## Screening of crystals that contain aluminium for a target value of formation energy

A crystal with a formation energy of -0.419 eV/atom, within a tolerance of 0.020 eV/atom, is sought among 11 crystals that contain aluminium. Calculations are performed one crystal at a time, with LDA in Quantum ESPRESSO 7.5. Earlier calculations provide the mean nearest-neighbour distance for every candidate, as shown below.

| candidate | structure | mean nearest-neighbour distance (Å) |
|---|---|---|
| AlGaSbP | P3m1 | 2.4177 |
| Al3As2P | I-4m2 | 2.4016 |
| TaAlCo2 | P4/mmm | 2.4738 |
| Al3SbN2 | P3m1 | 2.0216 |
| Ti3AlCu2 | P4/mmm | 2.6532 |
| Al3Cu2Pt | P4/mmm | 2.5686 |
| Al2W3Mo3 | R32 | 2.5236 |
| Al4As3P | Pm-3m | 2.5839 |
| RbZn2Al2 | I4/mmm | 2.7621 |
| Al2Ga3As2P3 | R3m | 2.3623 |
| YAlIn2N4 | P2/m | 2.1818 |

The choice of candidates is guided by earlier results for crystals that contain aluminium, in which a larger mean nearest-neighbour distance mostly goes with a higher formation energy. Starting with Ti3AlCu2, a value of -0.207 eV/atom was obtained. As the last result is too high, Al2W3Mo3, with a smaller mean nearest-neighbour distance (2.5236 Å), was calculated next and gave -0.173 eV/atom. Against the expected trend, Al2W3Mo3 moved the value further from the target. Factors other than the mean nearest-neighbour distance therefore play a part, and the search goes on. Since the value was above the target, Al2Ga3As2P3 was tried next, with a smaller mean nearest-neighbour distance of 2.3623 Å. The result was -0.430 eV/atom. With this result inside the tolerance, the search among the crystals was concluded after three runs.